**Searching crystals with the cubic perovskite structure for a chosen transverse speed of sound**

Among 11 crystals with the cubic perovskite structure, we search for one whose transverse speed of sound equals 2.47 km/s to within 0.10 km/s. Each candidate is calculated in turn with PET-MAD-S 1.6 in UPET 0.3.1.

Each candidate's volume per atom is known from earlier calculations. These values are shown below.

```
candidate,volume per atom (Å³)
SrSnO3,13.40
NaMoO3,11.54
ZnTlF3,13.96
BaTiO3,12.74
RbHgCl3,29.60
CsZnF3,14.96
NaMoS3,21.33
SrHfO3,13.94
NaMoSe3,24.81
SrNbO3,13.18
RbMgF3,13.34
```

Earlier results for crystals with the cubic perovskite structure show that those with a larger volume per atom mostly have a lower transverse speed of sound. This trend guides the choice among the candidates. Starting with RbHgCl3, we obtain a transverse speed of sound of 1.68 km/s. Being below the target, this result leads us to NaMoSe3, which has a smaller volume per atom of 24.81 Å³. The calculation returns 1.00 km/s. The value for NaMoSe3 went away from the target rather than toward it. Clearly the volume per atom is not the whole story, and the search continues. Since the value is too low, we move to a crystal with a smaller volume per atom, namely CsZnF3 at 14.96 Å³. Its result is 2.50 km/s. The search thus ends with this crystal, which matches the target of 2.47 km/s within the tolerance. In total it took three runs.